The minimum direct gap of BN (wurtzite) depends on the strain along [0001] under uniaxial stress. We seek the setting that gives 7.76 eV, within 0.04 eV, using calculations with PBEsol in the unnamed code. The search is restricted to the settings at which runs can be performed, namely 0, +1, +2 and +3 %.

A first calculation at 0 % gives a value of 8.21 eV.

The first run was made at the extreme setting, and the value obtained is too high. Only settings on one side remain, so +2 % is taken next. It gives 7.78 eV.

The result is within the tolerance, so the target of 7.76 eV is met and no further runs are needed.